**Searching crystals of space group P-43m that contain tellurium for a wanted lattice parameter a**

We look for a crystal with a lattice parameter a of 5.7491 Å, within 0.0800 Å. There are 10 crystals of space group P-43m that contain tellurium to choose from. Each candidate is calculated on its own, with SevenNet-0+D3(BJ) in SevenNet.

Below is the mean atomic mass of each candidate. These values are already known.

| candidate | mean atomic mass (u) |
|---|---|
| SrLi3AlTe4 | 71.8 |
| Rb3KNa4Te4 | 74.8 |
| Zn3BeTe4 | 89.4 |
| RbK3Na4Te4 | 67.1 |
| SrLi3ScTe4 | 73.8 |
| ZnBe3Te4 | 75.4 |
| SrLi3InTe4 | 81.5 |
| VCu3Te4 | 94.0 |
| SrLi3GaTe4 | 76.5 |
| Hg4Te3Se | 158.0 |

For crystals of space group P-43m that contain tellurium, earlier results show that a higher mean atomic mass mostly goes with a smaller lattice parameter a. We use this to pick the next candidate.

1. For Rb3KNa4Te4, the first candidate, the lattice parameter a is 7.8622 Å.
2. This is too high. So we pick a crystal with a higher mean atomic mass: VCu3Te4, with 94.0 u. It gives 5.7726 Å.

This matches the target of 5.7491 Å. The search ends here.